This search looked for the biaxial strain in the (0001) plane that gave InAlSb2 (P3m1) a mean nearest-neighbour distance of 2.7379 Å, within 0.0020 Å. The mean nearest-neighbour distance was calculated with PBE, using CP2K. The only settings at which runs could be carried out were -1.2, 0, +1.2 and +2.4 %.

The first setting tried was 0 %, and the result was 2.7487 Å. At this point the value was too high. From physics, stretching a crystal usually moves its atoms apart. Following this, −1.2 % was run next and gave 2.7367 Å. The result was within the tolerance, and the search ended here after two runs.